Which of 11 crystals that contain gallium comes to a volume per atom of 14.377 Å³, within 0.700 Å³? Calculations with LDA in CP2K 2026.2, made one candidate at a time, answer this. For all candidates the mean atomic mass is known beforehand, as shown here.

```
candidate          mean atomic mass (u)
Ga3AsN2 (Cmc2_1)                  52.02
Ga3AlAs4 (Amm2)                   66.98
AlGa3Sb4 (P3m1)                   90.40
GaIn2SbAs2 (P3m1)                 95.16
GaSb (wurtzite)                   95.74
Al2GaBP4 (Pmm2)                   32.30
Sc2GaInN4 (Pmm2)                  41.31
GaBiN2 (P-4m2)                    76.68
Ga2TeSe (P6_3mc)                  86.50
GaAlN2 (P3m1)                     31.18
Ga3Te4 (Fd-3m)                   102.80
```

Among crystals that contain gallium, a higher mean atomic mass has mostly gone with a larger volume per atom in earlier results. This guided the choice of candidates.

I began with GaAlN2, which gave 10.703 Å³. This is too low, so I turned to a crystal with a higher mean atomic mass: Sc2GaInN4, whose mean atomic mass is 41.31 u. It gave 10.913 Å³. The value was too low. Ga3AsN2 has a higher mean atomic mass (52.02 u) and gave 14.098 Å³. With this result inside the tolerance, this crystal is the one sought, found after three runs.